Target: a mean nearest-neighbour distance of 2.4875 Å for ZnCd4S5 (Cm), within 0.0060 Å. Variable: share of S replaced by Se. Method: PBEsol in GPAW 26.7.0. Runs can be made only at 0, 20, 60, 80 and 100 %. Settings in between cannot be run.

The first run is at 20 %. It gives 2.4537 Å. A second run is needed to find the direction, since the value is too low. At 80 % it gives 2.5208 Å.

From the last two runs, a straight line puts the target at about 50 %. At 60 % the value is 2.4865 Å. That meets the tolerance, and the search stops after three runs.